# Tuning the density of Au2Bi (P6_3/mmc) by pressure

We want to find the pressure at which Au2Bi (P6_3/mmc) has a density of 15.844 g/cm³, to within 0.010 g/cm³. The calculations are done with PBEsol in GPAW. No settings other than 0, 0.5, 1 and 1.5 GPa can be used for a run.

We begin with 0.5 GPa, which yields 15.727 g/cm³.

Known from physics: pressure raises the density. With the current value too low, the search moves to 1.5 GPa and obtains 15.869 g/cm³.

Since the results at 0.5 GPa and 1.5 GPa bracket the target, the next run is at 1 GPa, in between. Result: 15.799 g/cm³.

The search ends without a match. The settings 1 GPa and 1.5 GPa are neighbours, and the target of 15.844 g/cm³ lies between their results, but neither result is within the tolerance. The closer of the two is 1.5 GPa, with 15.869 g/cm³. A straight line between the two results reaches the target at about 1.32 GPa.